### Finding the biaxial strain in the (001) plane at which Si2CN4 (Aea2) reaches a target volume per atom

The question addressed here is the biaxial strain in the (001) plane needed for the volume per atom of Si2CN4 (Aea2) to reach 13.990 Å³ within 0.040 Å³. It is answered by PBE calculations run in VASP 6.6.1. Calculations are available only at 0, +1.2, +2.4 and +3.6 %.

At 0 %, the starting point, the value is 13.539 Å³. So far the value is too low. It is known that stretching a crystal usually gives it more volume. The next run accordingly used +2.4 % and obtained 14.010 Å³. With this result inside the tolerance, the search is complete.